Adjusting pressure to obtain a given volume per atom for V3GeN (Cmcm)

The question is at which pressure the volume per atom of V3GeN (Cmcm) reaches 11.475 Å³, within 0.030 Å³. I answer it with r2SCAN calculations in the unnamed plane-wave code. My calculations are restricted to the settings 0, 2.5, 5, 7.5 and 10 GPa, so I cannot evaluate any value in between.

My first calculation is at 0 GPa, with a result of 11.725 Å³. So far the value is too high. It is known that pressure lowers the volume per atom. I therefore choose 2.5 GPa as the next setting and obtain 11.585 Å³.

The linear estimate from the last two runs is about 4.5 GPa. The closest setting is 5 GPa. It gives 11.455 Å³. The result lies within the tolerance. I end the search after three runs.